Finding the right biaxial strain in the (10-10) plane for the minimum direct gap of LaYSc2O6 (P-3m1)

In this part we want to find the biaxial strain in the (10-10) plane at which the minimum direct gap of LaYSc2O6 (P-3m1) reaches 3.218 eV, within 0.006 eV. To answer this we ran calculations with PBE in VASP. Our choice was restricted to the settings we could actually run, which were 0, +1, +2 and +3 %.

The first run, at 0 %, gives 3.230 eV. The value from the first run, at the extreme setting, was too high. With only one direction left to go, we moved on to +2 %. This run gave 3.175 eV. The target falls between what we got at 0 % and at +2 %. We therefore ran +1 %, between the two, and got 3.202 eV. Neither 0 % nor +1 % gets within the tolerance of the target, even though 3.218 eV lies between their results and no setting lies between them. The best we have is 0 % at 3.230 eV. Interpolating linearly gives an estimate of about +0.4 %.

The table that follows gives each of these runs in the order they were performed.

```
strain (%)  minimum direct gap (eV)
0                             3.230
2                             3.175
1                             3.202
```